Choosing among crystals that contain oxygen by their shear moduli

Which of 11 crystals that contain oxygen has a shear modulus of 17 GPa, within 4 GPa? The shear modulus is calculated with PBE in the unnamed code, one candidate at a time.

The formation energy of the candidates, from earlier calculations, is as follows.

| candidate | structure | formation energy (eV/atom) |
|---|---|---|
| GaInO3 | C2/m | -1.6958 |
| InCu3O2 | Pmma | -0.3940 |
| SrCaSn2O6 | Pmm2 | -2.1086 |
| KBa4Sb3O | I4/mcm | -1.3492 |
| YAlO3 | R32 | -3.0762 |
| SiO2 | rutile | -2.5878 |
| HfSiO4 | I4_1/amd | -3.1377 |
| ScInO3 | R3c | -2.4958 |
| Sr3LiSbO6 | R-3c | -2.3701 |
| BaNbSbO6 | P312 | -2.3283 |
| CsScWMoO8 | P3m1 | -2.5068 |

For crystals that contain oxygen, earlier results show that formation energy and shear modulus mostly move in opposite directions: a higher formation energy usually means a lower shear modulus. The choice follows from this.

The search starts with SrCaSn2O6, which gives 64 GPa. Since the value is too high, we choose KBa4Sb3O, whose formation energy is higher, at -1.3492 eV/atom. Its result is 16 GPa. No further crystals need to be checked, since this one is within the tolerance of the target.